Using LDA in FLEUR, the minimum direct gap is calculated candidate by candidate until one of the 12 crystals that contain tellurium comes within 0.070 eV of 0.888 eV. These calculations start from structures that had already been relaxed with PBE. The following table lists the known mean atomic mass of each candidate.

| candidate | mean atomic mass (u) |
|---|---|
| Ca4TeCI2 (C2/m) | 69 |
| Ge2TeSe (R-3m) | 88 |
| Zn2Pb2TeSe3 (Fmm2) | 114 |
| ZnTe (wurtzite) | 96 |
| InTlTe2 (I4/mcm) | 144 |
| KYTeS (R3m) | 72 |
| Ga2Te5 (I4/m) | 111 |
| Ba2MgTeO6 (Fm-3m) | 52 |
| BeTe (wurtzite) | 68 |
| MgZnTe2 (P-4m2) | 86 |
| SnPb2Te2Se (P-3m1) | 145 |
| MgTe (zinc blende) | 76 |

Earlier results for crystals that contain tellurium show that those with a higher mean atomic mass mostly have a smaller minimum direct gap. This guides the choice of candidates.

Starting with KYTeS, the calculation gives 2.022 eV. Since the value is above the target, a candidate with a higher mean atomic mass is chosen: Zn2Pb2TeSe3, at 114 u. Its result is 0.610 eV. Drawing a straight line through the last two points, the target lies near a mean atomic mass of 106 u. The closest candidate left is Ga2Te5, at 111 u, with a result of 0.929 eV. The search ends here, since this crystal meets the target of 0.888 eV.